Let us find, among 12 films with (100) faces that contain silicon, one whose work function is 3.7 eV within 0.1 eV. We calculate the candidates one by one with PBEsol in the unnamed code. For each candidate, the mean nearest-neighbour distance is known from earlier calculations and is shown in the table.

```
candidate           crystal structure                     film  mean nearest-neighbour distance (Å)
W2MoSi4Ge2(100)                  Fmm2                    4.6 Å                                 2.54
Ti2CoIrSi4(100)                     –   8 Å, Co at the surface                                 2.37
ThRhSi3(100)                     I4mm                    4.2 Å                                 2.53
VReSi4(100)                      C2/m                    7.7 Å                                 2.50
BaPdSiGe2(100)                   I4mm                    6.8 Å                                 2.65
Th5Ni4Pd6Si10(100)                  –  10 Å, Ni at the surface                                 2.48
PdSi(100)                        Pnma                   13.9 Å                                 2.41
CoPtSi2(100)                   Pmn2_1                   10.3 Å                                 2.28
TiTaSi2Ge2(100)                    C2                    6.4 Å                                 2.56
ZrTiSi2(100)                   Pmn2_1                    9.2 Å                                 2.49
NiRuSi2(100)                   Pmn2_1                    7.5 Å                                 2.30
Ru2SiGe(100)                     P2_1                   14.3 Å                                 2.42
```

To choose the next candidate, we use a trend from earlier results for films with (100) faces that contain silicon: where the mean nearest-neighbour distance is larger, the work function is mostly smaller.

As a first try we take W2MoSi4Ge2(100). The calculated work function is 4.7 eV. That's above the target. Next is BaPdSiGe2(100), whose mean nearest-neighbour distance is larger at 2.65 Å, and it gives 3.7 eV. So this crystal is the one we were looking for.